I looked for the biaxial strain in the (110) plane at which TiH2 (fluorite) has a minimum optical phonon frequency of 1048.33 cm⁻¹, allowing 5.00 cm⁻¹ either way, using PBE in the unnamed plane-wave code. Runs are possible only at the following settings: -2.25, -1.5, -0.75 and 0 %.

The calculation at 0 %, the first of the series, gave 1105.74 cm⁻¹. With the extreme setting of the first run giving too high a result, every remaining candidate lay on a single side of it. Of these, -1.5 % was tried next, and the calculation returned 1035.19 cm⁻¹.

As the runs at -1.5 % and 0 % lie on either side of the target, the next run was at -0.75 %, between them, giving 1059.66 cm⁻¹. No setting meets the requirement. The target of 1048.33 cm⁻¹ lies between the results for -1.5 % and -0.75 %, which are neighbouring settings, but neither result is within the tolerance. The closer of the two is -0.75 %, with 1059.66 cm⁻¹. A straight line between the two results reaches 1048.33 cm⁻¹ at about -1.10 %.